The lattice parameter a of YSc3O6 (R3) was to be brought to 5.47 Å, within 0.01 Å, by choice of the share of Sc replaced by Lu. The runs used PBEsol in GPAW. Only the settings 0, 33.3, 66.7 and 100 % were available for the runs.

The first run, at 33.3 %, gave 5.58 Å.

The value was too high. With only one run, the direction was unknown, so a second run followed at 66.7 %, giving 5.61 Å.

The wrong way: a run on the other side, at 0 %, gave 5.47 Å.

The result fell within the tolerance, and no further runs were needed.